## Mn2SeS (R-3m): setting Fermi velocity by biaxial strain in the (11-20) plane

At which biaxial strain in the (11-20) plane does Mn2SeS (R-3m) reach a Fermi velocity of 4.536 ×10⁵ m/s, within 0.010 ×10⁵ m/s? Runs with PBEsol in VASP answer this. The grid of settings is fixed at 0, +1.2, +2.4 and +3.6 %, so every run has to use one of these.

The first calculation, at 0 %, returns 4.430 ×10⁵ m/s. Too low on the first run, which already used an extreme setting. The search can only continue on the opposite side. +2.4 % gives 4.620 ×10⁵ m/s. Drawing a line through the last two results gives about +1.3 %. At +1.2 % the result is 4.537 ×10⁵ m/s. That meets the target of 4.536 ×10⁵ m/s within tolerance. Search closed after three runs.